With SevenNet-0+D3(BJ) in SevenNet 0.13.0, 9 crystals of space group Imm2 that contain sulfur are calculated one at a time until a maximum zone-centre phonon frequency without LO shift within 7 cm⁻¹ of 324 cm⁻¹ is found. Values of volume per atom from earlier calculations are given for all candidates in the table below.

<table>
<tr><th>candidate</th><th>volume per atom (Å³)</th></tr>
<tr><td>Mo2TeS3</td><td>19.462</td></tr>
<tr><td>Hg5SeS4</td><td>26.688</td></tr>
<tr><td>Zn5SeS4</td><td>20.107</td></tr>
<tr><td>Cd2HgSeS2</td><td>26.643</td></tr>
<tr><td>Ti2SO</td><td>12.179</td></tr>
<tr><td>Mg5SeS4</td><td>22.923</td></tr>
<tr><td>Mg2HgSeS2</td><td>24.554</td></tr>
<tr><td>WMo3Se2S6</td><td>17.862</td></tr>
<tr><td>Be2HgSeS2</td><td>17.852</td></tr>
</table>

Earlier results for crystals of space group Imm2 that contain sulfur show that those with a larger volume per atom mostly have a lower maximum zone-centre phonon frequency without LO shift. This guides the choice of candidates.

1. The calculation of Be2HgSeS2, as first candidate, yields 516 cm⁻¹.
2. Too high. Moving to a larger volume per atom, the search takes Hg5SeS4, whose volume per atom is 26.688 Å³, and obtains 269 cm⁻¹.
3. A straight line through the last two results puts the target at a volume per atom of about 24.720 Å³. Of the remaining candidates, Mg2HgSeS2 (24.554 Å³) comes nearest, and it gives 327 cm⁻¹.

The result matches the target of 324 cm⁻¹, so this crystal is the one looked for, found after three runs.